Search over strain along [0001] under uniaxial stress for a target band gap in Mg2ZnO3 (P-3m1)

Goal: a band gap of 5.13 eV (within 0.01 eV) for Mg2ZnO3 (P-3m1), reached by changing the strain along [0001] under uniaxial stress. Calculations were done with HSE06@PBE in GPAW. The crystal structures had been relaxed with PBEsol before these calculations. The possible settings were -3, -2, -1 and 0 %, and runs were restricted to these.

A first run was made at 0 % and gave 4.97 eV. After the first run at the end of the range gave too low a value, the only settings left were on one side of it. We ran −1 % next. The result was 5.04 eV.

A linear estimate from the last two runs gave about −2.3 %. At −2 %, the nearest available setting, the result was 5.11 eV. The change was in the right direction and not large enough, so the next run went further, to −3 %, giving 5.17 eV. Neither −3 % nor −2 % gave a result within the tolerance, although 5.13 eV lay between their results and no setting exists between them. The nearer one was −2 %, at 5.11 eV. Interpolating linearly gave roughly −2.3 % for the target.